## Locating the pressure at which LaS (rock salt) reaches a set product of resistivity and mean free path

The aim is to find the pressure at which LaS (rock salt) has a product of resistivity and mean free path of 11.26 ×10⁻¹⁶ Ω m², to within 0.01 ×10⁻¹⁶ Ω m². Calculations use PBE in VASP 6.6.1. We can run the calculation at 0, 1, 2 and 3 GPa, but not at any other setting.

The search begins at 1 GPa, which gives 11.16 ×10⁻¹⁶ Ω m². Too low, but a single run does not tell us the direction. At 3 GPa the result is 10.99 ×10⁻¹⁶ Ω m². A straight line through the last two runs reaches the target at about −0.2 GPa. The nearest available setting is 0 GPa, which gives 11.26 ×10⁻¹⁶ Ω m². With this, the target is met and the search is complete.